Calculations with SCAN in GPAW are made for one candidate after another, to find which of 9 crystals of four elements has an effective hole mass of 2.801 mₑ within 0.090 mₑ. The crystal structures had been relaxed beforehand with a different method, r2SCAN. Values of minimum direct gap from prior calculations are available for all candidates:

```
candidate   structure  minimum direct gap (eV)
TiZnCu2Se4      I-42m                      0.8
NaLiNb2O6          R3                      3.8
GaBSbAs           R3m                      1.0
YScAlN3          Imm2                      1.6
CuBSeS            P-4                      1.8
YScGaN3          Imm2                      2.0
La2YTaO7         Cmmm                      3.8
CaMg2CdO4          Cm                      2.4
CdPbSeS          P3m1                      1.1
```

For crystals of four elements, previous results indicate that the effective hole mass is mostly larger where the minimum direct gap is larger. Candidates are chosen accordingly.

For the first candidate, YScGaN3, the effective hole mass is found to be 0.475 mₑ. As the value is below the target, NaLiNb2O6 is tried next, having a larger minimum direct gap (3.8 eV). It yields 2.739 mₑ. This lies within the tolerance of the target, and the crystal is the one looked for. The search ends after two runs.